**How to search crystals that contain oxygen for a target minimum direct gap**

We have 13 crystals that contain oxygen, and we want to find one with a minimum direct gap of 2.4 eV, within 0.1 eV. The minimum direct gap is calculated with PBEsol in GPAW 26.7.0, one candidate at a time. Before we begin, it helps to look at the formation energy of each candidate. The values come from earlier calculations and are shown below.

<table>
<tr><th>candidate</th><th>structure</th><th>formation energy (eV/atom)</th></tr>
<tr><td>MgAl2O4</td><td>spinel</td><td>-3.020</td></tr>
<tr><td>Ag3AsO3</td><td>R3c</td><td>-0.519</td></tr>
<tr><td>MgAs2O6</td><td>P4_2/mnm</td><td>-1.558</td></tr>
<tr><td>MgZn3O4</td><td>Pm</td><td>-1.764</td></tr>
<tr><td>Ti3Pb2O8</td><td>C2/m</td><td>-2.516</td></tr>
<tr><td>TaPb2PO6</td><td>Amm2</td><td>-1.777</td></tr>
<tr><td>Na7AgO4</td><td>R-3m</td><td>-0.886</td></tr>
<tr><td>Si3CO8</td><td>Cmmm</td><td>-1.824</td></tr>
<tr><td>ZrSiO4</td><td>P2_1</td><td>-2.953</td></tr>
<tr><td>Zr3TiO8</td><td>I-42m</td><td>-3.419</td></tr>
<tr><td>Zn2Al3InO8</td><td>Cm</td><td>-2.298</td></tr>
<tr><td>MgZn5O6</td><td>R3</td><td>-1.664</td></tr>
<tr><td>MgTiO3</td><td>I4/mcm</td><td>-2.783</td></tr>
</table>

Earlier calculations on crystals that contain oxygen show a trend that guides our choice: crystals of this kind with a higher formation energy mostly have a smaller minimum direct gap.

Our first choice is MgAs2O6, and the calculation gives 0.7 eV.

Too low, so next comes MgTiO3 with a lower formation energy of -2.783 eV/atom, giving 2.3 eV.

This lies close enough to 2.4 eV, so the search ends with this crystal after two runs.